Using PBE in Quantum ESPRESSO, we look for a crystal with a band gap of 6.599 eV, within 0.300 eV, among 9 crystals that contain potassium. The candidates are calculated one by one. All calculations start from structures relaxed beforehand with LDA.

We already know the mean atomic mass of all candidates. They are listed below.

```json
[
  {"candidate": "CsKH2F4", "structure": "I422", "mean atomic mass (u)": 31.3},
  {"candidate": "KMo3S3", "structure": "P6_3/m", "mean atomic mass (u)": 60.4},
  {"candidate": "KLiTaNbO6", "structure": "R3", "mean atomic mass (u)": 41.6},
  {"candidate": "KHF2", "structure": "I4/mcm", "mean atomic mass (u)": 19.5},
  {"candidate": "KNbO3", "structure": "P4mm", "mean atomic mass (u)": 36.0},
  {"candidate": "KTlTeCl6", "structure": "P4_2/mmc", "mean atomic mass (u)": 64.9},
  {"candidate": "CsKWF6", "structure": "F-43m", "mean atomic mass (u)": 52.2},
  {"candidate": "CsKMoF6", "structure": "F-43m", "mean atomic mass (u)": 42.4},
  {"candidate": "CsK2", "structure": "P6_3/mmc", "mean atomic mass (u)": 70.4}
]
```

For crystals that contain potassium, a higher mean atomic mass mostly goes with a smaller band gap, according to earlier results. This helps us decide which candidate to try. Starting with KHF2, we get a band gap of 7.645 eV. Since we are above the target, we move to a higher mean atomic mass and try CsKH2F4, with a mean atomic mass of 31.3 u. This gives 6.731 eV. That meets the target of 6.599 eV within the tolerance, so this is the crystal we wanted.